I was looking for one among 8 crystals with the Heusler structure with a maximum atomic spin moment of 1.1 μB, to within 0.1 μB. Each candidate was calculated in turn in SIESTA 5.4.2 using PBEsol. The crystal structures had been relaxed with PBE before these calculations.

Earlier calculations had given the density of states near the Fermi level for every candidate, listed below.

| candidate | DOS within 0.2 eV of the Fermi level (states/eV per atom) |
|---|---|
| Ta2CoMo | 0.726 |
| NbMn2Al | 0.770 |
| MnGaCo2 | 0.613 |
| GaNi2Ru | 1.486 |
| MnCo2Si | 0.312 |
| CrCo2Si | 0.569 |
| MnCo2Ge | 0.335 |
| VCo2Si | 0.991 |

Among crystals with the Heusler structure, earlier results showed density of states near the Fermi level and maximum atomic spin moment mostly moving in opposite directions: a higher density of states near the Fermi level usually meant a smaller maximum atomic spin moment. This guided the choice.

The first candidate was GaNi2Ru, and its maximum atomic spin moment came out as 0.7 μB. That was too low, so I took a crystal with a lower density of states near the Fermi level next: VCo2Si, with a density of states near the Fermi level of 0.991 states/eV per atom. It gave 1.0 μB. That matched the target of 1.1 μB within the tolerance, which made this crystal the answer.